Search among crystals of space group P-6m2 for a specified c-axis phonon-limited resistivity at 300 K

The aim is to identify, among 14 crystals of space group P-6m2, one whose c-axis phonon-limited resistivity at 300 K equals 44 μΩ cm within 3 μΩ cm. Each candidate is calculated separately in the unnamed code using PBEsol.

The table below shows the Drude plasma energy of each candidate, as obtained in earlier calculations.

```
candidate  Drude plasma energy (eV)
TiGa2Ag                       3.923
InAu2Sb                       6.416
InCu2Sn                       7.880
Ru3Mo                         7.057
NbW2CN2                       4.610
InAu2Sn                       6.740
InCu2Sb                       6.989
ZrTiN2                        4.436
InAg2Sb                       6.463
TiW2N3                        4.225
Rh3Mo                         6.194
TaW2C3                        4.063
PtIr3                         7.636
InPd2Sb                       6.516
```

Earlier results for crystals of space group P-6m2 show that those with a higher Drude plasma energy mostly have a lower c-axis phonon-limited resistivity at 300 K. This trend guides the choice of the next candidate.

1. The initial calculation, for ZrTiN2, returns 9 μΩ cm.
2. Too low. The search turns to TaW2C3, whose Drude plasma energy of 4.063 eV is lower, and finds 73 μΩ cm.
3. A straight line through the last two results puts the target at a Drude plasma energy of about 4.232 eV. Among the remaining candidates, TiW2N3 comes nearest, with 4.225 eV, and it gives 45 μΩ cm.

The result is within the tolerance, and the search ends with this crystal.